The objective is to find, among 15 crystals that contain lanthanum, a crystal whose transverse speed of sound is 1.7 km/s within 0.1 km/s. Each candidate is calculated separately with PET-OMat-S in UPET. The candidates and their mean nearest-neighbour distance, as obtained in earlier calculations, are listed in the table below.

```
candidate           mean nearest-neighbour distance (Å)
La2AlFeO6 (P4/mmm)                               2.0637
LaPd2Si3 (P6/mmm)                                2.6866
LaIn (CsCl type)                                 3.4304
La2Ag17 (R-3m)                                   2.8750
LaFe2SbO6 (R3)                                   2.0602
LaFePdGe2 (F222)                                 2.6553
LaFeRu2O6 (R3)                                   2.0653
LaFe2BiO6 (R-3)                                  2.0666
La4CdS6O (P6_3mc)                                2.5943
La2AlCoO6 (P4/mmm)                               2.0582
LaZn2AlAs (P4/nmm)                               2.6966
LaCu3Pt2 (P6/mmm)                                2.6963
LaCdIr (P-62m)                                   2.9376
LaMo2B2 (I4/mmm)                                 2.4577
LaFe3Si2 (P6/mmm)                                2.4899
```

Previous results for crystals that contain lanthanum suggest that a larger mean nearest-neighbour distance is mostly accompanied by a lower transverse speed of sound. The next candidate is chosen on this basis. Starting with LaFePdGe2, the calculation yields a transverse speed of sound of 2.2 km/s. The result lies above the target, so LaCdIr is taken next because of its larger mean nearest-neighbour distance of 2.9376 Å. It gives 1.7 km/s. This is the crystal that was sought, and the search ends.